Which of 13 crystals of space group I-4m2 has a density of 10.260 g/cm³, within 0.200 g/cm³? The density is calculated with MACE-MPA-0 in MACE, one candidate at a time. The following table gives the known mean atomic mass of every candidate.

| candidate | mean atomic mass (u) |
|---|---|
| NbCoNiSi2 | 53.34 |
| Mg3Te2Se | 67.85 |
| Si5Sn | 43.19 |
| LaFePtSi2 | 89.20 |
| Ga3AsP2 | 57.67 |
| CaNiCuP2 | 44.85 |
| Ga2BSbAs2 | 70.31 |
| Si8Ge3C5 | 31.41 |
| GeP2Se4 | 64.35 |
| PdSi | 67.25 |
| La3Ta2N3O4 | 73.72 |
| Mg3Te2S | 60.03 |
| Ag3Pd3Sb2 | 110.80 |

For crystals of space group I-4m2, previous results suggest a simple guide: where the mean atomic mass is higher, the density is mostly higher as well. The candidates are picked with this in mind. We begin with NbCoNiSi2. Its density comes out as 6.992 g/cm³. Since the result lies below the target, we turn to a crystal with a higher mean atomic mass. This is LaFePtSi2, at 89.20 u, and it gives 8.528 g/cm³. The result falls short, and the next choice is Ag3Pd3Sb2, whose mean atomic mass of 110.80 u is higher. It yields 10.142 g/cm³. That is within the tolerance of the target, and this crystal is the one we wanted.